The aim is to find the pressure at which CaCN2 (R-3m) has a lattice parameter a of 3.65 Å, to within 0.01 Å. Each trial setting is calculated with PBEsol using Quantum ESPRESSO. Runs are available at 0, 2, 4, 6 and 8 GPa and at no other settings.

A first calculation at 8 GPa returns 3.49 Å.

The value obtained so far is too low. Since pressure usually shortens the lattice parameters, the next run uses 6 GPa, which gives 3.53 Å.

From the last two results, a linear estimate places the target at roughly 0.0 GPa. The run at 0 GPa, the nearest available setting, yields 3.65 Å.

With this result inside the tolerance, we stop after three runs.